At what biaxial strain in the (001) plane does the minimum direct gap of ZrHfO4 (Pmmn) reach 4.326 eV, within 0.020 eV? We answer this with PBE calculations in GPAW. Only -1.6, -0.8, 0, +0.8 and +1.6 % can be used as settings for the runs.

We started at 0 %, which gives 4.204 eV.

This falls short of the target. To find the direction, a second run at +1.6 % was needed, and it gives 4.003 eV.

From the last two runs, a linear estimate gives roughly −0.97 %. The run at −0.8 %, the closest available, yields 4.260 eV.

The last two points, joined by a straight line, meet the target at about −1.42 %. We used −1.6 %, the nearest setting, which gives 4.316 eV.

That meets the tolerance, and the search finishes after four runs.

The runs described above are listed below in the order in which they were carried out.

```
strain (%)  minimum direct gap (eV)
0                             4.204
1.6                           4.003
−0.8                          4.260
−1.6                          4.316
```